# Finding the uniaxial strain along x that gives GaN (wurtzite) a chosen pressure

Which uniaxial strain along x gives GaN (wurtzite) a pressure of 5.0 GPa, within 0.3 GPa? We answer this with LDA calculations in the unnamed code. We treat the settings as a discrete list: -3, -2.4, -1.2 and -0.6 %. A run at any value outside this list is not possible.

The first run, at -1.2 %, gives 2.5 GPa. The value so far is too low. Since stretching a crystal lowers the pressure in it, we move to -3 %, which gives 6.5 GPa. A linear estimate from the last two runs points to about -2.33 %. We run at -2.4 %, the closest setting we have, and get 5.1 GPa. That value lies close enough to the target, 5.0 GPa, and we stop after three runs.